Setting the mean nearest-neighbour distance of Al3GaP4 (P-43m) by means of strain along [001] under uniaxial stress

The task is to find the strain along [001] under uniaxial stress at which the mean nearest-neighbour distance of Al3GaP4 (P-43m) reaches 2.3830 Å, within 0.0004 Å. Calculations with PET-OMat-S in UPET 0.3.1 answer this. Calculations are available only at -1.5, -0.75, 0, +0.75 and +1.5 %.

The search starts at 0 %. The result is 2.3838 Å. A result that is too high calls for a change of setting. The change is chosen because stretching a crystal usually moves its atoms apart. −1.5 % is taken next. It yields 2.3798 Å. The runs at −1.5 % and 0 % lie on either side of the target. A run at −0.75 % follows. Its result is 2.3818 Å. The target is 2.3830 Å. It lies between the results of −0.75 % and 0 %, which are next to each other. Neither is close enough. The best available setting is 0 %, giving 2.3838 Å. Interpolating between the two gives about −0.30 %.